The task for GaInSb2 (P3m1) is to find the pressure that brings its density to 5.51 g/cm³, within 0.01 g/cm³, using PBE calculations in GPAW. Runs can be done at 0, 0.5, 1 and 2 GPa only.

A first run is made at 0 GPa and gives 5.39 g/cm³. Because pressure raises the density, a value that is too low means stepping toward 0.5 GPa. Result: 5.45 g/cm³. Drawing a straight line through the two latest results puts the target at about 1.00 GPa, so 1 GPa is used as the nearest available setting. Result: 5.51 g/cm³. Close enough to 5.51 g/cm³. Done after three runs.